Which of 9 crystals of space group R3 has a Debye temperature of 193 K, to within 10 K? Each candidate is calculated in turn with SevenNet-0 in SevenNet.

Earlier calculations give the following volume per atom for the candidates:

```
candidate,volume per atom (Å³)
Si5Sn3,23.4
HfCd2SnO6,13.0
ZrHf3Mo2N6,11.3
La5YO9,16.2
LuScAlInO6,12.8
CaZn5O6,13.1
AlBi3O6,14.4
LuYSc2O6,13.6
Mg2TiGeO6,10.3
```

In earlier results for crystals of space group R3, those with a larger volume per atom have mostly had a lower Debye temperature. This trend, which holds for crystals of space group R3, is used to guide the choice.

1. The search starts with LuYSc2O6, which gives 487 K.
2. As the result is too high, the search moves to a larger volume per atom, choosing Si5Sn3 (23.4 Å³). This gives 191 K.

This is the crystal being sought, so the search ends here.